### Which of the crystals that contain strontium comes closest to the wanted mean nearest-neighbour distance

Among 12 crystals that contain strontium, one is sought whose mean nearest-neighbour distance equals 3.461 Å to within 0.050 Å. Candidates are calculated one by one with r2SCAN in the unnamed plane-wave code. Known values of mean atomic mass for the candidates are listed below.

| candidate | structure | mean atomic mass (u) |
|---|---|---|
| Sr3GaO | Pm-3m | 69.72 |
| Sr2Ca2As2O | Imm2 | 60.18 |
| Sr2HfPbO6 | I4/m | 65.69 |
| Ba3SrTe4 | Pm-3m | 126.25 |
| NaSrHg2 | Heusler | 127.95 |
| Ba2SrS3 | Immm | 76.41 |
| Sr3ZrNb2O9 | P-3m1 | 45.59 |
| SrFeO2 | P4/mmm | 43.87 |
| Sr2In2O5 | Ima2 | 53.88 |
| SrCaTiSnO6 | Pmm2 | 39.03 |
| SrCuSb | P6_3/mmc | 90.98 |
| Sr2CaHf3O9 | P4/mmm | 59.65 |

In earlier results for crystals that contain strontium, the mean atomic mass and the mean nearest-neighbour distance mostly rise together: a higher mean atomic mass comes with a larger mean nearest-neighbour distance. The search uses this.

Starting with Sr2Ca2As2O, the result is 2.652 Å.

The result falls short of the target. The next candidate should have a higher mean atomic mass, and SrCuSb, at 90.98 u, is chosen. It yields 2.877 Å.

Since the value is too low, the search moves to a higher mean atomic mass. Ba3SrTe4, with 126.25 u, gives 3.492 Å.

The search is complete. This crystal is the one that was looked for.